At which biaxial strain in the (001) plane does NaLaTi2O6 (I-42m) have a mean nearest-neighbour distance of 2.039 Å? A deviation of up to 0.002 Å is accepted. The search uses PBEsol calculations run in CP2K. Only the settings -2.4, -1.2, 0, +1.2 and +2.4 % are available for runs.

Run 1: 0 %. Result: 2.059 Å. Status: the value is too high. Known relation: stretching a crystal usually moves its atoms apart. Next setting: -1.2 %. Result: 2.049 Å. By a straight line through the last two points, the target lies near -2.4 %. -2.4 % is the nearest setting available. It yields 2.039 Å. This lies within the tolerance. The search ends after three runs.